We look for the biaxial strain in the (010) plane that brings the mean nearest-neighbour distance of NiPdGe2 (P2_1/m) to 2.3792 Å, within 0.0010 Å, calculating each setting with PBEsol in Quantum ESPRESSO. The settings available for the runs are -3, -1.5, 0, +1.5 and +3 %, and no others.

We start at 0 % and get 2.3860 Å. Our value is too high, and stretching a crystal usually moves its atoms apart. The search therefore moves to −3 %, where we get 2.3748 Å. The linear estimate from the last two runs puts the target near −1.8 %. We run at −1.5 %, the closest setting available, and get 2.3797 Å. This is within the tolerance, so the search ends here.